**Adjustment of biaxial strain in the (001) plane to reach the required mean nearest-neighbour distance of Si3N4 (Fd-3m)**

The objective was a mean nearest-neighbour distance of 1.8223 Å (tolerance 0.0010 Å) for Si3N4 (Fd-3m), adjusted through the biaxial strain in the (001) plane. Runs were done in UPET with PET-OMat-S. The available runs covered -1.6, -0.8, 0, +0.8 and +1.6 %, and nothing in between or beyond.

Run one was done at 0 % and gave 1.8164 Å.

It was known that stretching a crystal usually moves its atoms apart. As the current value was too low, the search moved to +0.8 %, which gave 1.8195 Å.

By linear estimate from the two latest runs, the target lay near +1.52 %. The next run used +1.6 % and gave 1.8229 Å.

That value lay within the tolerance, and the search was closed.